Let us ask at what share of Sn replaced by Zr the band gap of GeSn3O8 (P2/m) equals 2.0 eV, allowing a tolerance of 0.1 eV. The answer comes from calculations with rSCAN, made in VASP. The crystal structures had been relaxed beforehand with another method, PBEsol. We are restricted to the settings 0, 33.3, 66.7 and 100 %, since these are the only ones for which calculations can be run.

We begin at 0 % and obtain 1.5 eV. Because the opening run used a setting at the end of the range and fell short, every remaining candidate lies on a single side of it. We take 66.7 % next and obtain 2.3 eV. A straight line through the last two points meets the target at about 42 %. The nearest available setting, 33.3 %, yields 2.0 eV. That is within the tolerance, and the search stops here.